Here is how I searched 11 films that contain molybdenum for an ionisation energy of 5.44 eV, to within 0.10 eV. Each candidate was calculated separately with r2SCAN in the unnamed code.

For each candidate, the band gap is known from calculations done before:

```
candidate	crystal structure	film	band gap (eV)
MoPbO4(001)	I4_1/a	6.0 Å	3.45
CaMoO4(101)	I4_1/a	4.7 Å	4.82
SrMoO4(001)	I4_1/a	9.1 Å	4.14
NiMoO4(110)	Cmcm	14.1 Å	1.17
In2MoO6(001)	P4_2/mnm	4.8 Å	1.54
MoO2(110)	fluorite	8.7 Å	0.80
ZnMoO4(001)	P2/c	7.3 Å	2.67
BaMoO4(001)	I4_1/a	9.5 Å	4.41
MoBiF6(10-10)	R-3	4.9 Å	1.98
Ba3MoO6(010)	C2/m	6.0 Å	2.93
MgMoN2(11-20)	P6_3/mmc	7.2 Å	0.23
```

The choice was guided by earlier results on films that contain molybdenum: those with a larger band gap mostly also have a higher ionisation energy. First up was MoPbO4(001), at 7.39 eV. Too high. Next I took In2MoO6(001), whose band gap is smaller (1.54 eV), and got 5.36 eV. So this is the crystal I was looking for, and I stopped after two runs.